### Searching crystals with the Heusler structure for a given transverse speed of sound

Let's find a crystal among 10 crystals with the Heusler structure whose transverse speed of sound is 1.51 km/s, within 0.10 km/s. We run VASP with PBEsol on one candidate at a time. Here is the mean nearest-neighbour distance for each candidate, known from earlier calculations:

| candidate | mean nearest-neighbour distance (Å) |
|---|---|
| FeRu2Pb | 2.70 |
| MnAlFe2 | 2.43 |
| LiAlAu2 | 2.69 |
| TiInCu2 | 2.67 |
| Li2TiAl | 2.66 |
| YInAu2 | 2.98 |
| Fe2CoRh | 2.50 |
| RuWSi2 | 2.58 |
| TiMnRh2 | 2.62 |
| PaInRu2 | 2.86 |

Earlier results give a useful rule for crystals with the Heusler structure: where the mean nearest-neighbour distance is larger, the transverse speed of sound is mostly lower. We let this guide the choice.

The first candidate is TiMnRh2, which gives 3.00 km/s. The result exceeds the target. The next choice, YInAu2, has a larger mean nearest-neighbour distance of 2.98 Å and gives 1.48 km/s. That settles it: this is the crystal we were looking for, found after two runs.